### Identification of a crystal with a specified Debye temperature among crystals that contain iron

Calculations with PBEsol in the unnamed plane-wave code were run one candidate at a time to find which of 15 crystals that contain iron gives a Debye temperature of 247 K within 20 K.

The volume per atom of each candidate was already known from earlier calculations and is listed below.

| candidate | structure | volume per atom (Å³) |
|---|---|---|
| MnAlFeAu | F-43m | 13.451 |
| TmInFe2 | Heusler | 16.267 |
| FeNi | P4/mmm | 10.762 |
| TaFeRu2 | Heusler | 14.216 |
| FeIr3 | Cu3Au type | 13.144 |
| Fe3Ag | Cu3Au type | 12.604 |
| Fe3Ni | Cu3Au type | 10.511 |
| AlFeNiIr | Pmmm | 12.408 |
| FeH4Cl2O2 | C2/m | 11.885 |
| Fe7Ru | P-6m2 | 10.308 |
| FePdPt2 | P4/mmm | 14.234 |
| AlFe | CsCl type | 11.517 |
| FeCu3Se2S2 | P-42m | 19.043 |
| VFeRu2 | Heusler | 12.895 |
| Fe2Ni5Pd | I4/mmm | 11.245 |

Previous results for crystals that contain iron had shown that a larger volume per atom was mostly accompanied by a lower Debye temperature, and the next pick was based on this. The search started with Fe3Ni, which gave 512 K. Too high. The next candidate, TaFeRu2, had a larger volume per atom (14.216 Å³) and gave 403 K. Since the value exceeded the target, TmInFe2 was chosen for its larger volume per atom of 16.267 Å³. The result was 251 K. This crystal satisfied the criterion, and the search was closed.